We seek, among 12 crystals that contain iron, a crystal whose density of states near the Fermi level equals 0.887 states/eV per atom to within 0.020 states/eV per atom. Each candidate is computed in turn with PBE in SIESTA. Crystal structures were relaxed beforehand with PBEsol. Below, the candidates are listed with their known mean atomic mass.

| candidate | structure | mean atomic mass (u) |
|---|---|---|
| FeCoB | Fmmm | 41.86 |
| Fe7Ni | Cmmm | 56.20 |
| FeNi3 | I4/mmm | 57.98 |
| Fe7Co | Cmmm | 56.23 |
| Fe5CoNi4 | P2/m | 57.29 |
| Ca2FeMoSi2 | P-4m2 | 48.02 |
| FeNi3 | Pmmn | 57.98 |
| Fe2CoNi | P4/mmm | 57.33 |
| Sr2VFeO6 | P4/mmm | 37.80 |
| FeCo3 | Cmmm | 58.16 |
| La2VFeO6 | P4/mmm | 48.06 |
| Fe2Ni3Ru3 | Pmmm | 73.87 |

Guided by earlier results for crystals that contain iron, in which a higher mean atomic mass mostly accompanies a higher density of states near the Fermi level, the search picks candidates accordingly.

We begin with FeNi3 (I4/mmm), obtaining 0.966 states/eV per atom. Since the value is too high, Fe7Ni is tried next, having a lower mean atomic mass of 56.20 u. It yields 0.889 states/eV per atom. The result matches the target of 0.887 states/eV per atom, so this crystal is the one sought.